Below, the biaxial strain in the (0001) plane is varied for GaN (wurtzite) until its electronic permittivity lies within 0.008 of 5.442. The calculations were done in the unnamed code with r2SCAN+D3(BJ)-ATM. Results can be looked up for the settings -1.5, -0.75, 0, +0.75 and +1.5 %, but not for any intermediate setting.

The first run, at -1.5 %, gives 5.324. The first run was made at an extreme setting, and the result was below the target. Only one side of the range is left to try. With 0 % the value is 5.396. Drawing a straight line through the last two results, we expect the target at about +0.96 %. The run at +0.75 %, the nearest setting we can use, gives 5.441. This is within the tolerance, so the search stops here.